Using r2SCAN in VASP 6.6.1, we look for the thickness of a film with (001) faces that brings the ionisation energy of MgH2 (rutile) to 5.705 eV, within 0.006 eV. Before these calculations, we relax the crystal structures with PBE. We treat the settings as a discrete list: 6, 9, 12 and 15 Å. A run at any value outside this list is not possible.

We begin at 9 Å, which gives 5.760 eV. Too high. With only one run we lack a direction, so we calculate at 12 Å and find 5.722 eV.

The direction is right and the step too short, so we continue to 15 Å and obtain 5.708 eV. We are now within the tolerance, so no further run is needed. The search takes three runs in total.

The table below lists every run described above, in the order in which we made them.

| thickness (Å) | ionisation energy (eV) |
|---|---|
| 9 | 5.760 |
| 12 | 5.722 |
| 15 | 5.708 |